Among 8 films with (100) faces that contain selenium, one with an ionisation energy of 5.7 eV, within 0.1 eV, was to be found. Candidates were calculated one at a time with LDA in VASP 6.6.1. Structural relaxation had been carried out beforehand with r2SCAN.

From earlier calculations, the following values of band gap are available for the candidates:

```
candidate        crystal structure    film  band gap (eV)
Cd5Te4Se(100)                I-4m2   9.1 Å           1.18
Zn4TeSe2S(100)               I-42m  14.2 Å           0.68
In2CuAsSe2(100)              I-4m2   8.4 Å           0.24
Zn3Se2S(100)                Cmc2_1  17.6 Å           1.73
Cd3SeS2(100)                  Imm2   8.4 Å           1.43
Cd2TeSe(100)                Pmn2_1   8.9 Å           1.26
Sn3TeSe2(100)                 Immm   8.7 Å           0.39
ThSeO(100)                  P4/nmm   4.0 Å           2.68
```

Among films with (100) faces that contain selenium, earlier results indicate that the ionisation energy is mostly higher where the band gap is larger. This served as a guide in the search. The search was started with Cd3SeS2(100), which gave 6.1 eV. Too high a result was obtained, and the next candidate, Zn4TeSe2S(100), was picked for its smaller band gap of 0.68 eV. Its result is 5.0 eV. By a linear estimate through the last two results, the target lies at a band gap of about 1.16 eV. Among the remaining candidates, Cd5Te4Se(100) is closest, at 1.18 eV, and gave 5.5 eV. From a straight line through the last two results, a band gap of about 1.38 eV would be needed. Cd2TeSe(100), with 1.26 eV, is the closest of those left and gave 5.7 eV. This crystal is therefore the one that was looked for, and the search was ended there.